I searched for the biaxial strain in the (0001) plane that gave Si3SnC4 (P3m1) a band gap of 1.609 eV within 0.040 eV, calculating each setting with LAK in VASP. I was limited to runs at -3, -1.5, 0, +1.5 and +3 %, so no intermediate settings were tried.

Starting at 0 %, I got 1.811 eV.

The value was above the target, but a single run gave no direction, so I tried +1.5 % as well. That gave 1.995 eV.

A linear estimate from the previous two points gave about -1.6 %. I ran the nearest available setting, -1.5 %, which gave 1.590 eV.

Since that was close enough to 1.609 eV, no further runs were needed.